## Which of the crystals of space group I4_1/amd that contain oxygen has the wanted density

The question is which of 11 crystals of space group I4_1/amd that contain oxygen has a density of 9.25 g/cm³, within 0.20 g/cm³. We calculate the density with PBEsol in the unnamed plane-wave code, one candidate at a time. Here's the mean atomic mass of each candidate, known before we start.

\begin{tabular}{lr}
\hline
candidate & mean atomic mass (u) \\
\hline
Ag2PbO2 & 91 \\
ZnCr2O4 & 33 \\
ZnCu2O4 & 37 \\
YPO4 & 31 \\
TaInO4 & 60 \\
TaGaO4 & 52 \\
TaAlO4 & 45 \\
TaBO4 & 43 \\
Mn3O4 & 33 \\
BaO2 & 56 \\
SnSiO4 & 35 \\
\hline
\end{tabular}

We can lean on what is known for crystals of space group I4_1/amd that contain oxygen. There, those with a higher mean atomic mass have mostly shown a higher density, and this guides the choice.

The first candidate is YPO4, which gives 4.29 g/cm³.

The result is below the target, so we pick a crystal with a higher mean atomic mass, namely Ag2PbO2 at 91 u, and get 9.16 g/cm³.

Since the result is within the tolerance of the target value, this is the crystal we wanted.